# Finding the share of Ga replaced by Sn at which AlGa5Sb5As (Cm) reaches a target lattice parameter c

The question is at which share of Ga replaced by Sn the lattice parameter c of AlGa5Sb5As (Cm) reaches 10.348 Å, within 0.009 Å. This can be answered with calculations using PBE in VASP. Of all the settings one might want, only 0, 6.67, 10 and 20 % can actually be computed.

The first run, at 6.67 %, gives 10.386 Å. Since the result is too high and a single run cannot tell the direction, I checked 20 % as well. The result there is 10.532 Å. Drawing a straight line through the last two points puts the target near 3.2 %. I used 0 %, the closest available setting, and got 10.345 Å. That is within tolerance of the target, so the search stops here.